Among 11 crystals of space group P4/nmm that contain antimony, a crystal with a bulk modulus of 90 GPa, within 3 GPa, is sought. The candidates are calculated individually with PET-OMat-S in UPET 0.3.1.

For each candidate, the volume per atom has already been calculated. These values are as follows.

| candidate | volume per atom (Å³) |
|---|---|
| TiMn2Co4Sb | 13.0 |
| KMgSb | 32.6 |
| ThSbTe | 30.2 |
| MnFeSb | 16.2 |
| MgScBiSb | 25.3 |
| NaHgSb | 28.7 |
| LiMgSb | 21.6 |
| NaMgSb | 28.0 |
| YMgBiSb | 27.1 |
| CuAuSb | 19.1 |
| ThSb2 | 29.9 |

Previous calculations on crystals of space group P4/nmm that contain antimony show that a lower bulk modulus is mostly found together with a larger volume per atom. The next candidate is chosen with this in mind.

1. The first candidate is KMgSb, with a bulk modulus of 22 GPa.
2. The value lies below the target. Moving to a smaller volume per atom, the next choice is LiMgSb (volume per atom: 21.6 Å³), with the result 41 GPa.
3. Being too low, the last result points to a smaller volume per atom. TiMn2Co4Sb, with 13.0 Å³, is calculated next and gives 151 GPa.
4. On a linear estimate from the last two results, a volume per atom of roughly 17.8 Å³ is required. The nearest remaining candidate is CuAuSb, at 19.1 Å³, which yields 90 GPa.

This crystal therefore meets the requirement, and the search concludes after four runs.